We are looking for a crystal with a Young's modulus of 38 GPa, within 2 GPa, among 12 crystals that contain tellurium. The Young's modulus of each candidate is calculated with PET-OMat-S in UPET, one by one. The table below collects the volume per atom of each candidate, taken from earlier calculations.

| candidate | structure | volume per atom (Å³) |
|---|---|---|
| HgPbTe2 | P4/mmm | 32.5 |
| Mg4HgTe5 | I-4 | 35.0 |
| Cd3Hg3TeS5 | P3m1 | 28.1 |
| W2TeO9 | P4/mmm | 14.2 |
| Cd2Hg2TeS3 | P3m1 | 28.9 |
| MgTe | wurtzite | 34.5 |
| Y2Pd2SiTe | R3m | 22.9 |
| ZnBe2CdTe4 | Cm | 27.4 |
| Pb5TeSe4 | C2/m | 31.1 |
| GeSnTeSe | P4/mmm | 27.9 |
| Al2GaTe3 | C2/m | 25.7 |
| ZnCd4Te3S2 | R3m | 30.7 |

Previous results give us a rule of thumb for crystals that contain tellurium. When their volume per atom is larger, their Young's modulus is mostly lower, and this guides the choice. First up is ZnBe2CdTe4, and its Young's modulus is 63 GPa. The value lies above the target. A crystal with a larger volume per atom should help, so Cd2Hg2TeS3 (28.9 Å³) is next, giving 38 GPa. This crystal fits the target of 38 GPa, and the search ends here.